### A target formation energy among crystals of space group C2

Goal: among 13 crystals of space group C2, find one whose formation energy is −2.241 eV/atom within 0.100 eV/atom. Method: PBE calculations in VASP, one candidate after another. We already know the mean atomic mass of each candidate. These values are listed here.

```
candidate   mean atomic mass (u)
Au4BrN3Cl2                  98.1
Si3GeC2                     30.2
SnO2                        50.2
Ag2P2Te5S                   94.8
Ga2In2Sb3P                  95.7
Li4ZrPbO6                   35.2
Al6SbAs2P3                  43.9
NaLiB2O4                    14.4
GaAlAs2                     61.6
Cd4IN6Cl                    58.0
Ga4N3F3                     37.8
In2Au3Pb                   171.3
Si3CO8                      18.7
```

To decide which candidate to try, we use what is known about crystals of space group C2. Earlier results show that those with a higher mean atomic mass mostly have a higher formation energy.

We start with Ag2P2Te5S, which gives 0.046 eV/atom.

This is too high, so the next candidate should have a lower mean atomic mass. We take Si3CO8, whose mean atomic mass is 18.7 u. It gives −2.280 eV/atom.

The result lies within the tolerance around the target, which makes this crystal the answer to the search.